# Screening crystals that contain selenium by effective electron mass

Among 14 crystals that contain selenium, we look for an effective electron mass of 0.613 mₑ within 0.020 mₑ, computing each candidate with PBE in GPAW. Before the search starts, we list the minimum direct gap of each candidate from earlier calculations.

```
candidate          minimum direct gap (eV)
In2CuSe3Br (P1)                       0.56
TlBiSeS (C2/m)                        0.37
Na2In2SeO3 (Imm2)                     0.47
KLuTeSe (Pmm2)                        1.80
In2CdTe2Se2 (C2)                      0.72
Sb2As2Te5Se (Pm)                      0.39
Ag2GePbSe4 (I-4)                      1.01
K2Na3Ag3Se4 (Cm)                      0.98
Zn2HgSe2S (I-4m2)                     0.38
Pb2SeS (Pmm2)                         0.43
Zn6SeS5 (P3m1)                        1.48
CsLaTeSe (Pmm2)                       1.81
Zn2CdSeS2 (P3m1)                      0.54
LiPSe2 (Cm)                           0.30
```

The choice follows a trend seen in earlier results for crystals that contain selenium. Those with a larger minimum direct gap mostly also have a larger effective electron mass.

1. The search opens with Zn6SeS5. Its effective electron mass is 0.155 mₑ.
2. Too low. Next comes CsLaTeSe, with a larger minimum direct gap of 1.81 eV. We obtain 0.612 mₑ.

That is within the tolerance, so the search has found its crystal.